The aim is to find, among 10 crystals of two elements, a crystal whose volume per atom is 13.98 Å³ within 1.00 Å³. Each candidate is calculated in turn with r2SCAN in VASP.

The table gives the known mean atomic mass for every candidate.

| candidate | mean atomic mass (u) |
|---|---|
| Al5Ru3 (Pmmm) | 54.8 |
| SiC (NiAs type) | 20.0 |
| CuI (rock salt) | 95.2 |
| PbO (CsCl type) | 111.6 |
| NaF (CsCl type) | 21.0 |
| AgAs (rock salt) | 91.4 |
| LaSb (rock salt) | 130.3 |
| PbTe (zinc blende) | 167.4 |
| PbS (wurtzite) | 119.6 |
| AlPt (CsCl type) | 111.0 |

We rely on a trend found in earlier results for crystals of two elements. A higher mean atomic mass there mostly comes with a larger volume per atom. This trend informs which candidate to try. The first calculation, for PbS, gives 32.42 Å³. The value lies above the target. The next choice is Al5Ru3, with a lower mean atomic mass of 54.8 u. It gives 13.62 Å³. The result agrees with the target of 13.98 Å³ within the tolerance. This crystal is the one looked for.